## A crystal of specified volume per atom from crystals that contain calcium

Among 14 crystals that contain calcium, one with a volume per atom of 10.255 Å³, within 0.800 Å³, is sought. Candidates are calculated one at a time with PET-MAD-S 1.6 in UPET. Each candidate's mean atomic mass is known beforehand and listed below.

```
candidate    structure  mean atomic mass (u)
SrCa3Zn2N4        Amm2                 39.46
CaMg2Sn2S5      I4/mmm                 48.64
CaLa3Sn2         P-3m1                115.70
CaLi2SiO4        I-42m                 18.25
CaLiY6           P-6m2                 72.56
CaMgF4            Cmmm                 23.40
BaCaSi4         C222_1                 48.29
NaCaLaI6          P312                107.04
CaSi2        CdI2 type                 32.08
CaCdC2O6           R-3                 27.25
CsRbCaZnBr6      F-43m                 80.33
CaGa2         P6_3/mmc                 59.84
CaTiF6           Fm-3m                 25.24
Ca3Hf3Sn2C2      P-4m2                 91.71
```

Among crystals that contain calcium, those with a higher mean atomic mass have mostly had a larger volume per atom in earlier results, and the choice of candidates follows this.

CaCdC2O6 comes first and gives 11.872 Å³.

The result is too high, so CaMgF4 follows, with a lower mean atomic mass of 23.40 u. It yields 13.309 Å³.

Contrary to the rule of thumb, the value for CaMgF4 departs from the target. Other factors than mean atomic mass matter, and the search goes on. To bring the value down, CaLi2SiO4 with a lower mean atomic mass (18.25 u) is calculated next: 10.188 Å³.

CaLi2SiO4 meets the target of 10.255 Å³ with 10.188 Å³, after three runs.